The aim here is to find the biaxial strain in the (0001) plane at which the volume per atom of CsLuS2 (P6_3/mmc) reaches 25.89 Å³ within 0.10 Å³, using PBEsol calculations in CP2K. Runs are available at -3, -1.5, 0, +1.5 and +3 % and at no other settings, which means the setting in question can only be one of these.

Starting at 0 %, the calculation gives 26.81 Å³. It is known that stretching a crystal usually gives it more volume. With the current value too high, this pointed the search toward -3 %, and the run there gave 25.62 Å³. With the target enclosed by the runs at -3 % and 0 %, the calculation is repeated at -1.5 %, in between, yielding 26.22 Å³. No available setting met the tolerance. The target 25.89 Å³ lies between the results for -3 % and -1.5 %, which are neighbours among the settings, but neither came close enough. The nearer of the two is -3 %, at 25.62 Å³, and a straight line between the two results reaches the target at about -2.3 %.